Screening elemental crystals for a given maximum instantaneous d-shell moment

The aim is to find, among 10 elemental crystals, one with a maximum instantaneous d-shell moment of 1.607 μB, within 0.050 μB. Candidates are calculated one after the other with PBEsol+DMFT in w2dynamics. The structures used here come from a prior relaxation with PBEsol. DMFT describes the paramagnet at 600 K. Previous calculations provide the following maximum lasting d-shell moment for the candidates.

```
candidate  structure  max. lasting moment of a d shell (μB)
Mn               bcc                                  1.011
Ni               hcp                                  0.325
Mo               fcc                                  0.099
Fe               bcc                                  1.630
Co               fcc                                  0.610
Fe               hcp                                  0.314
Ni              R-3m                                  0.325
Ni               fcc                                  0.314
Co               hcp                                  0.633
Pd               hcp                                  0.137
```

Earlier results for elemental crystals show that those with a larger maximum lasting d-shell moment mostly have a larger maximum instantaneous d-shell moment. This guides the choice of candidates.

Run 1: Ni (fcc), with a maximum instantaneous d-shell moment of 1.039 μB. The result falls short of the target. Next comes Co (hcp), whose maximum lasting d-shell moment is larger at 0.633 μB. Result: 1.579 μB. This matches 1.607 μB within the tolerance. The search ends here.